Which of 11 crystals of space group R3m has a Debye temperature of 807.24 K, within 10.00 K? Calculations with MACE-MPA-0 in MACE 0.3.16 are run for one candidate at a time.

The volume per atom of every candidate is known from earlier calculations. The following table collects these values.

| candidate | volume per atom (Å³) |
|---|---|
| B5P4N | 10.50 |
| Sn4Se7S | 27.44 |
| Ta2Co9Mo | 11.96 |
| ZnCuTeS | 23.10 |
| Ga5As4P | 23.05 |
| Al2AsP | 21.93 |
| BaTiNi2Sb2 | 23.04 |
| TaAlWC | 14.25 |
| CdSnN2 | 16.27 |
| Co2Ni2PtSi10 | 13.78 |
| CoNi3Ag4 | 14.57 |

Earlier results for crystals of space group R3m show that the volume per atom and the Debye temperature mostly move in opposite directions. This trend guides the choice of candidates. The calculation begins with CoNi3Ag4 and yields 299.52 K. The target lies above this value. The next crystal should have a smaller volume per atom, and B5P4N, at 10.50 Å³, is chosen. Its result is 813.61 K. With 813.61 K, B5P4N meets the target. The search ended after two runs.